We look among 12 films that contain magnesium for one with a surface energy of 1.063 J/m², within 0.040 J/m². The surface energy is calculated with SevenNet-l3i5 in SevenNet, one candidate after another. The table below lists the mean nearest-neighbour distance of each candidate, as known from earlier calculations.

```
candidate          crystal structure    film  mean nearest-neighbour distance (Å)
Mg3Te2S(11-20)                  P3m1   4.4 Å                                 2.56
MgHgTeSe(11-20)                  R3m   8.9 Å                                 2.67
Mg3Ag(0001)                 P6_3/mmc   7.3 Å                                 2.98
LiMg2Ag(110)                 Heusler   4.7 Å                                 2.84
MgSnO3(0001)                     R-3   9.4 Å                                 2.01
MgHf2O5(001)                    Cmcm  10.4 Å                                 1.97
Mg2Sn(111)              antifluorite  11.7 Å                                 2.90
MgTi2O5(001)                    Cmcm  10.0 Å                                 1.85
MgIr2Si(110)                 Heusler   6.3 Å                                 2.55
MgZn2Se3(11-20)                 P3m1   4.1 Å                                 2.42
Li4Mg2GaAu(11-20)                R3m   4.6 Å                                 2.69
MgF2(110)                     rutile  13.1 Å                                 1.98
```

To guide the choice, we rely on earlier results for films that contain magnesium: in these, a larger mean nearest-neighbour distance is mostly found together with a lower surface energy.

We begin with LiMg2Ag(110), whose surface energy comes out at 0.534 J/m².

Too low. Following the rule of thumb, we move to a smaller mean nearest-neighbour distance and calculate MgZn2Se3(11-20) (2.42 Å), which gives 0.300 J/m².

For MgZn2Se3(11-20) the value has moved the wrong way, although the mean nearest-neighbour distance suggested otherwise. This is a reminder that the mean nearest-neighbour distance is only a rough guide, and the search continues. We are below the target, so a crystal with a smaller mean nearest-neighbour distance comes next. For MgTi2O5(001), with 1.85 Å, the value is 1.040 J/m².

This value lies within the tolerance of the target, so this crystal is the one we were looking for.